Using PBE+D3 in GPAW 26.7.0, I calculate the effective electron mass of 13 crystals that contain arsenic one at a time until one reaches 0.30 mₑ within 0.02 mₑ. For the structures, I used the result of a relaxation with PBEsol done before these runs. The band gap of each candidate is known from earlier calculations and is listed below.

```
candidate,band gap (eV)
B2SbAs (R3m),0.70
Ga5InAs2P4 (P1),1.02
In4AsP3 (P3m1),0.36
Ga2In2AsP3 (Pm),0.65
In4AsP3 (Cm),0.38
In3AsP2 (Cmc2_1),0.41
Al2AsP (R3m),1.39
GaIn2AsP2 (Cc),0.69
Ca3AsCl3 (Pm-3m),1.76
AlGaIn2As3P (Cm),0.55
AlGa2As2P (I-4m2),1.39
GaIn5As2P4 (P1),0.48
BiAsO4 (I-4),3.37
```

Earlier results for crystals that contain arsenic show that those with a larger band gap mostly have a larger effective electron mass. I use this to choose the next candidate.

1. I start with In4AsP3 (Cm), which gives 0.03 mₑ.
2. Since this falls short, the next candidate should have a larger band gap. I choose Ga5InAs2P4, at 1.02 eV, and get 0.11 mₑ.
3. Too low, so I move to a larger band gap and pick Al2AsP (1.39 eV). The result is 0.31 mₑ.

That matches the target of 0.30 mₑ within the tolerance, and I stop after three runs.